To determine at which biaxial strain in the (100) plane the density of WMoO6 (Pmma) comes to 5.542 g/cm³ (within 0.020 g/cm³), we performed a series of PBE calculations with VASP. Runs can be carried out only at -2, -1, 0, +1 and +2 %, with no intermediate settings.

We began at 0 %, which yields 5.399 g/cm³. So far the value is too low. It is known that stretching a crystal usually lowers its density, and the search therefore continues with -1 %, for which we obtain 5.502 g/cm³.

This moves toward the target without reaching it, and the next run, further on at -2 %, yields 5.607 g/cm³. The search ends without a setting inside the tolerance. The neighbouring settings -2 % and -1 % give results on either side of 5.542 g/cm³, and of these, -1 % is the closer, with 5.502 g/cm³. Linear interpolation between the two gives about -1.4 % for the target.